### The Grüneisen parameter of crystals that contain cadmium: a screening study

This search looks among 10 crystals that contain cadmium for a Grüneisen parameter of 1.5 within 0.1. Candidates are taken one by one, and each is calculated with PET-OMAD-S in UPET 0.3.1.

The table below gives the formation energy for each candidate, taken from earlier calculations.

| candidate | formation energy (eV/atom) |
|---|---|
| MgCdAg2 (Heusler) | −0.19 |
| Cd4Te3Se (Cm) | −0.41 |
| Cd3SnTe4 (P4/mmm) | −0.28 |
| Li4Zn3CdAs4 (P-43m) | −0.49 |
| Cd3HgS4 (P-43m) | −0.52 |
| Zn2CdSe3 (I-4m2) | −0.63 |
| Na2CdPb (F-43m) | −0.15 |
| Cd2SeS (P-4m2) | −0.59 |
| Cd3HgS4 (Cm) | −0.52 |
| LiMgCdPd (F-43m) | −0.45 |

The choice is guided by earlier results for crystals that contain cadmium, in which a higher formation energy mostly goes with a larger Grüneisen parameter.

We start with Cd4Te3Se, which gives 0.5. Because the last result is too low, the next choice is MgCdAg2, a crystal with a higher formation energy (−0.19 eV/atom). It gives 2.4. From a straight line through the two most recent results, the target corresponds to a formation energy of about −0.29 eV/atom. The closest remaining crystal is Cd3SnTe4 (−0.28 eV/atom), with a result of 2.0. After three runs, we stop the search without having found the crystal we were looking for. The rule we followed, together with the values obtained so far, places the wanted formation energy between −0.41 eV/atom and −0.28 eV/atom. No candidate left on the list lies in that interval. The nearest value we obtained was 2.0, for Cd3SnTe4.